The task is to find, among 11 crystals of three elements, a crystal whose minimum direct gap is 2.55 eV to within 0.09 eV. The minimum direct gap is computed with PBE in the unnamed plane-wave code, one crystal after another.

Before starting, it helps to collect what earlier calculations tell us about the volume per atom of each candidate:

| candidate | volume per atom (Å³) |
|---|---|
| NaHO (Cmcm) | 11.372 |
| ZrSi2N4 (I-42d) | 10.715 |
| AlGa5P6 (P3m1) | 20.873 |
| Cd2Sb2O7 (C2/m) | 16.324 |
| AlGa3O6 (Cm) | 10.685 |
| MgGa2O4 (R3m) | 10.664 |
| HfSi5N8 (I-4) | 10.685 |
| InAlN2 (Cm) | 13.060 |
| GaInP2 (P-4m2) | 23.549 |
| ZrHf3O8 (P-42m) | 11.435 |
| SnCO4 (P2_1) | 11.942 |

In earlier work on crystals of three elements, crystals with a larger volume per atom mostly had a smaller minimum direct gap. We rely on this trend, within crystals of three elements, to pick the next candidate.

For Cd2Sb2O7, the first crystal we calculate, the minimum direct gap is 1.45 eV.

With the value too low, the next choice is SnCO4, which has a smaller volume per atom of 11.942 Å³ and gives 1.83 eV.

The result is below target, so AlGa3O6, with a smaller volume per atom of 10.685 Å³, is next. It gives 2.61 eV.

That makes it the crystal we set out to find.